The question is which pressure brings the mean nearest-neighbour distance of Y2TaN3O (Immm) to 2.0458 Å, with a tolerance of 0.0020 Å. It is answered with CHGNet 0.3.0 calculations in the chgnet package. Results can be obtained for 0, 5, 10 and 15 GPa, and for no setting in between or beyond.

The first run, at 0 GPa, gives 2.0607 Å. The next run uses 10 GPa and gives 2.0317 Å. It was chosen because the value so far is too high and pressure usually brings the atoms closer together.

Fitting a straight line to the last two results puts the target near 5.1 GPa. The run is made at 5 GPa, the nearest available setting, giving 2.0456 Å. This run is within the tolerance. No further settings are tried.

Runs described in this section are collected below in the order they were carried out.

```
pressure (GPa),mean nearest-neighbour distance (Å)
0,2.0607
10,2.0317
5,2.0456
```